Task: find the biaxial strain in the (0001) plane at which the volume per atom of Sc3In2N5 (R-3m) reaches 11.866 Å³, within 0.020 Å³. Calculations use CHGNet 0.3.0 in the chgnet package. Runs are possible at -1.6, -0.8, 0, +0.8 and +1.6 % only.

First run, at +1.6 %: 12.285 Å³. The value so far is too high. Since stretching a crystal usually gives it more volume, the next setting is 0 %. It gives 12.072 Å³. The last two points, joined by a straight line, hit the target near -1.55 %. Next run: -1.6 %. Result: 11.880 Å³. This falls within the tolerance, and the search is done.